The biaxial strain in the (001) plane at which the mean nearest-neighbour distance of CuO (P4_2/mmc) reaches 1.9534 Å, within 0.0008 Å, was determined from PBE calculations performed with VASP 6.6.1. No runs are possible at settings other than -1.5, -0.75, 0, +0.75 and +1.5 %.

A value of 1.9605 Å resulted from the initial run at 0 %. The value obtained so far was too high. Since stretching a crystal usually moves its atoms apart, the search moved to -0.75 %, which gave 1.9568 Å.

Linear estimation from the last two runs gives approximately -1.44 %. The calculation was therefore performed at -1.5 %, the nearest setting available, and gave 1.9534 Å. The deviation from the target of 1.9534 Å is smaller than the tolerance, and the search was stopped at this point.

For reference, the runs discussed above are tabulated below in the order in which they were made.

\begin{tabular}{lr}
\hline
strain (\%) & mean nearest-neighbour distance (Å) \\
\hline
0 & 1.9605 \\
-0.75 & 1.9568 \\
-1.5 & 1.9534 \\
\hline
\end{tabular}